# Setting the biaxial strain in the (001) plane for a target density of states near the Fermi level in Mn6GaInN2 (P4/mmm)

Which biaxial strain in the (001) plane brings the density of states near the Fermi level of Mn6GaInN2 (P4/mmm) to 0.72 states/eV per atom, give or take 0.01 states/eV per atom? Runs with PBEsol in VASP settle it. The available runs cover -4.5, -3, -1.5 and 0 % and nothing in between.

The search opens at 0 %, where the result is 0.80 states/eV per atom. The search began at one boundary of the settings, where the value proved too high. Moving to the only side left, it tries -1.5 % and finds 0.77 states/eV per atom.

A straight line through the last two runs reaches the target at about -4.0 %. The nearest available setting is -4.5 %, which gives 0.67 states/eV per atom. A linear estimate based on the last two runs lands at about -3.0 %, so the next run uses -3 %, the nearest available setting. It gives 0.72 states/eV per atom. The value meets the target of 0.72 states/eV per atom within the tolerance. The search is complete after four runs.